Here 11 crystals of space group C2/m are searched for an effective hole mass of 1.748 mₑ, within 0.060 mₑ. PBEsol runs in VASP take them one after another. For each candidate, earlier calculations have already given the band gap:

```
candidate   band gap (eV)
SnPb5Te6             0.39
Mg2CdHg3O6           1.36
TaGaN2O              1.17
LiAg7O4              0.51
CaMg2C3N6            3.73
LiAu7O4              0.44
HgSiO3               0.52
La2YAu3O6            2.46
Mg2ZnHg3O6           1.45
LiCu7O4              0.92
ZnH8Br2N4            4.23
```

Earlier results for crystals of space group C2/m show that a larger band gap mostly goes with a larger effective hole mass. This guides the choice. TaGaN2O comes first, with an effective hole mass of 0.721 mₑ. The last result is below the target, so the search moves to a larger band gap. CaMg2C3N6, with 3.73 eV, gives 1.060 mₑ. Too low. A crystal with a larger band gap comes next: ZnH8Br2N4, at 4.23 eV. It gives 1.700 mₑ. This is the crystal that was looked for.